For Ta2C (CdI2 type), the thickness of a film with (10-10) faces is sought at which the mean nearest-neighbour distance comes to 2.143 Å (within 0.001 Å). Calculations with PBEsol in the unnamed plane-wave code were used for this. Only a fixed set of settings can be used for the runs, namely 8, 10.7, 13.4 and 16.1 Å.

The initial run was done at 16.1 Å and yields 2.154 Å.

A result that is too high at the edge of the range leaves only one direction open. Accordingly, 10.7 Å was chosen next, giving 2.143 Å. This falls within the tolerance, so the search is complete after two runs.